## Setting the density of Sr2HfSnO6 (I4/m) by adjusting the strain along [110] under uniaxial stress

This search targets a density of 6.925 g/cm³ (within 0.006 g/cm³) for Sr2HfSnO6 (I4/m) by varying the strain along [110] under uniaxial stress. All runs use r2SCAN in the unnamed code. Calculations were feasible at -1, 0, +1 and +2 % and at no other setting.

I start at 0 % and obtain 7.011 g/cm³.

At this point my result was too high. It is known that stretching a crystal usually lowers its density, so the next setting I chose was +2 %, and it yielded 6.929 g/cm³.

This is close enough to 6.925 g/cm³ to meet the tolerance, and I stopped there.